### A search for a wanted minimum direct gap among crystals that contain molybdenum

The question is which of 9 crystals that contain molybdenum has a minimum direct gap of 1.119 eV, within 0.030 eV. The minimum direct gap is calculated for one candidate at a time, with LDA in SIESTA. The crystal structures had been relaxed beforehand with a different method, PBE+D3(BJ). The table below lists the mean atomic mass of each candidate. These values are already known.

```
candidate           mean atomic mass (u)
W3MoSe8 (Imm2)                     106.6
WMo3Se4S4 (Cm)                      76.3
W2Mo2Te3Se5 (P3m1)                 111.4
Mo2SeS3 (R3m)                       61.2
MoTeSe (P3m1)                      100.8
WMoSe2S2 (P3m1)                     83.6
W3MoSe3S5 (Pm)                      87.1
W3MoS8 (Imm2)                       75.3
W2Mo2Se3S5 (P3m1)                   79.7
```

We use a rule from earlier results for crystals that contain molybdenum. In these crystals, the minimum direct gap mostly falls as the mean atomic mass rises. So a higher mean atomic mass points to a smaller minimum direct gap.

First, WMoSe2S2 is calculated. Its minimum direct gap is 1.479 eV. This is above the target. A higher mean atomic mass should help. MoTeSe has a mean atomic mass of 100.8 u, and its result is 0.706 eV. A linear estimate suggests a mean atomic mass of about 91.6 u. No remaining candidate is closer to this than W3MoSe3S5, at 87.1 u. The calculation gives 1.264 eV. The search ends here without a match. The results so far, together with the rule that guided the search, place the wanted mean atomic mass between 87.1 u and 100.8 u. None of the untried candidates has a mean atomic mass in that range. The closest result was that of W3MoSe3S5, at 1.264 eV.